### Setting the birefringence of MgSiN2 (I-42d) through the biaxial strain in the (001) plane

For MgSiN2 (I-42d), I look for the biaxial strain in the (001) plane at which the birefringence comes to 0.0721, within 0.0008, using PBEsol in VASP 6.6.1. The available runs cover -2.4, -1.2, 0, +1.2 and +2.4 %, with nothing in between.

The first run, at -2.4 %, gives 0.0667. A value below the target came from the very first run, which used an extreme setting. Only the settings on the opposite side are left, and 0 % is tried next, giving 0.0775.

A straight line through the last two results points to about -1.2 %. I run -1.2 %, the closest setting available, and it gives 0.0725. It falls within the tolerance, which ends the search after three runs.